Search over biaxial strain in the (11-20) plane for a target band gap in MgZn2CdO4 (R3m)

At which biaxial strain in the (11-20) plane does the band gap of MgZn2CdO4 (R3m) come to 0.65 eV, within 0.01 eV? Calculations with r2SCAN in VASP 6.6.1 are used to answer this. Only the settings 0, +1, +2 and +3 % were available for the runs.

With the setting at 0 %, the first result is 0.77 eV. Starting at the edge of the range produced a result that was too high. The search therefore continues on the one remaining side with +2 %, for which the calculation gives 0.70 eV. From a linear estimate through the last two runs, the target lies near +3.4 %, so the next run is at +3 %, the closest setting available. It gives 0.65 eV. This is within the tolerance, and the search ends after three runs.